Candidates from a set of 8 crystals of space group Cm are calculated in turn, with mBJ in VASP 6.6.1, until one has a band gap within 0.080 eV of 0.576 eV. All structures had been relaxed with PBE before these calculations.

The candidates and their known mean atomic masses are listed here.

```
candidate    mean atomic mass (u)
GaIn3N4                        59
Cd4Se3S                        90
AlGaIn3Sb5                    105
MgSn4Te2Se3                    99
GaAlN2                         31
AlIn3O6                        47
Si3Ge5                         56
AlGaInN3                       42
```

In earlier results for crystals of space group Cm, the mean atomic mass and the band gap mostly move in opposite directions: a higher mean atomic mass comes with a smaller band gap. The search uses this.

The search starts with Cd4Se3S, which gives 2.007 eV. The value lies above the target. Next comes AlGaIn3Sb5, which has a higher mean atomic mass, namely 105 u, and gives 0.390 eV. Joining the last two results by a straight line gives a mean atomic mass of about 103 u for the target. MgSn4Te2Se3, whose mean atomic mass is 99 u, is the nearest remaining choice and gives 0.564 eV. The result matches the target of 0.576 eV within the tolerance. This crystal is the one looked for.